## Finding the biaxial strain in the (001) plane that gives BiI (C2/m) a chosen volume per atom

The question now is at which biaxial strain in the (001) plane the volume per atom of BiI (C2/m) reaches 43.8 Å³, to within 0.1 Å³. I answer it with revPBE+D3 calculations in SIESTA. Keep in mind that the only settings I am able to compute are 0, +1.5, +3 and +4.5 %.

At 0 % I obtain 41.5 Å³. Since the value is too low and stretching a crystal usually gives it more volume, I shift to +3 %. The result there is 43.1 Å³. Drawing a straight line through the last two results, I expect the target near +4.3 %. I take the closest available setting, +4.5 %, and get 43.8 Å³. The result lies within the tolerance of the target, so I am done after three runs.